**Finding a target minimum direct gap among crystals of space group Imm2**

Among 15 crystals of space group Imm2, we look for one with a minimum direct gap of 0.48 eV, within 0.06 eV. We calculate candidates one by one with PBEsol in Quantum ESPRESSO. Previous calculations supply the formation energy for all candidates, which the table shows.

| candidate | formation energy (eV/atom) |
|---|---|
| Al2Ga3As2P3 | -0.4160 |
| Hf2SiPbO8 | -2.5640 |
| BaSrTi2O6 | -3.2445 |
| ZnCd4Se2S3 | -0.6188 |
| Si3Ge | 0.0216 |
| SrTi2PbO6 | -2.8374 |
| In2BP3 | -0.0742 |
| Sr2Ca2As2O | -1.6857 |
| Zn6CdO7 | -1.3890 |
| MgCd4Se4S | -0.7103 |
| Ga2BP3 | -0.2928 |
| Al3GaInSb5 | -0.1045 |
| Ta2Sn2Pb4O13 | -1.9671 |
| Al2BP3 | -0.3756 |
| Al2GaSbP2 | -0.3373 |

Earlier results for crystals of space group Imm2 show that those with a higher formation energy mostly have a smaller minimum direct gap. We use this to guide the choice.

We begin the search with Sr2Ca2As2O and obtain 1.09 eV.

The value is too high. Next comes Al2Ga3As2P3, whose formation energy of -0.4160 eV/atom is higher, and it gives 1.35 eV.

The value for Al2Ga3As2P3 departs from the target, against expectation. We keep in mind that the formation energy is only a guide, and go on. Since the value lies above the target, we move to a higher formation energy and take Si3Ge, at 0.0216 eV/atom. It yields 0.51 eV.

The result lies within the tolerance of the target, which makes this the crystal we seek.